In-plane stress of TaBiTe4 (Pmn2_1) as a function of biaxial strain in the (001) plane

At what biaxial strain in the (001) plane does the in-plane stress of TaBiTe4 (Pmn2_1) reach 0.175 GPa, within 0.030 GPa? Calculations with CHGNet 0.3.0+D3(BJ) in the chgnet package are used to answer this. Calculations are available only at -1.6, -0.8, +0.8 and +1.6 %.

The search begins at −0.8 %, with a result of −0.152 GPa.
Given that more stretching needs more tensile stress and that the present value is too low, the next run uses +0.8 %. Its result is 0.166 GPa.
With this result inside the tolerance, the search is complete after two runs.